Selection of a crystal with a target density from crystals that contain silicon

Among 10 crystals that contain silicon, the one with a density of 10.637 g/cm³, within 0.400 g/cm³, was sought. The density was calculated for one candidate at a time with PBEsol in VASP.

The candidates are listed below together with their known mean atomic mass.

| candidate | structure | mean atomic mass (u) |
|---|---|---|
| Sr3SiS | Imma | 64.60 |
| HfTiSi2O8 | I-4m2 | 34.21 |
| Hf3W2Si3 | P6_3/mcm | 123.43 |
| Cd2MoSiO7 | Cm | 41.90 |
| ZrHf3SiCN2 | P1 | 86.85 |
| SiPbO3 | cubic perovskite | 56.66 |
| Ta2SiGe | Pmmm | 115.65 |
| InSi | zinc blende | 71.45 |
| Ta2Si3Ge | P4mm | 86.46 |
| Ca12SiGe3O4 | Pmm2 | 39.55 |

Among crystals that contain silicon, a higher mean atomic mass has been found in earlier results to go mostly with a higher density, and the choice of candidates was guided accordingly. First, InSi was calculated, yielding a density of 4.372 g/cm³. A crystal with a higher mean atomic mass was needed after this low value, and Hf3W2Si3, at 123.43 u, was calculated, giving 12.599 g/cm³. According to a linear estimate, a mean atomic mass of about 111.03 u is required. The nearest candidate left is Ta2SiGe, at 115.65 u, which gave 12.050 g/cm³. By a linear estimate from the two latest results, the target corresponds to a mean atomic mass of about 95.63 u. The closest remaining candidate, ZrHf3SiCN2 at 86.85 u, yielded 10.374 g/cm³. Since the result corresponds to the target of 10.637 g/cm³, this crystal was taken as the one sought.